For W (bcc), we look for the isotropic strain at which the pressure comes to 10 GPa, allowing 2 GPa either way. We use LDA in the unnamed plane-wave code for each calculation. The available settings are -3, -2.5, -2, -1.5, -1, -0.5, +0.5, +1, +1.5, +2, +2.5 and +3 %, and runs can only be done at these values.

The first run, at +2 %, gives -18 GPa. Our result is too low, so we need to move the setting. We know that compressing the lattice raises the pressure. That points us to +0.5 %, which gives -5 GPa. With a straight line through the two latest results, we expect the target near -1.23 %. The nearest setting we have is -1 %, and there we get 11 GPa. We have hit the target of 10 GPa closely enough, so no more runs are needed. In total the search took three runs.